### Band gap of Hf3SeS5 (single layer) as a function of share of Hf replaced by Zr

This run series determines the share of Hf replaced by Zr at which the band gap of Hf3SeS5 (single layer) reaches 0.954 eV, within 0.006 eV. Each run is a PBE calculation in VASP. PBEsol was used for an earlier relaxation of the crystal structures. Only the settings 0, 33.3, 66.7 and 100 % are available for runs.

The search starts at 33.3 %. The result is 1.008 eV. The value is too high. One run is not enough to know which way to go. A second run at 66.7 % provides this. It gives 0.973 eV.

Fitting a straight line to the last two runs gives an estimate of 85 %. The run is made at 100 %, the nearest available setting. The result is 0.950 eV. This value lies within the tolerance. The search is complete after three runs.